Calculations with HSE06 in the unnamed code show at which share of La replaced by Y the density of La2O3 (P-3m1) comes to 6.648 g/cm³, within 0.050 g/cm³. The calculations can be done at 0, 25, 50, 75 and 100 % only.

We start at 100 %. The result is 5.576 g/cm³. The search started from an extreme setting. That run gave a value that was too low. All remaining settings therefore lie on one side. The next choice was 50 %, which gave 6.112 g/cm³. A linear estimate from the last two runs points to about 0 %. We run the closest setting, 0 %, and get 6.626 g/cm³. The value falls within the tolerance. The search took three runs in all.